My aim in this section is to find the biaxial strain in the (001) plane at which Sr2LaNbO6 (Pmm2) attains a volume per atom of 17.55 Å³, to within 0.04 Å³. The calculations were done with PET-OMat-S, using UPET. Calculations are available only at the following settings: -3, -1.5, 0, +1.5 and +3 %.

The first run, at 0 %, gives 18.12 Å³.

It is known that stretching a crystal usually gives it more volume. With the current value too high, this points me towards -3 %, where the result is 17.57 Å³.

This meets the target of 17.55 Å³ within the tolerance, which concludes the search.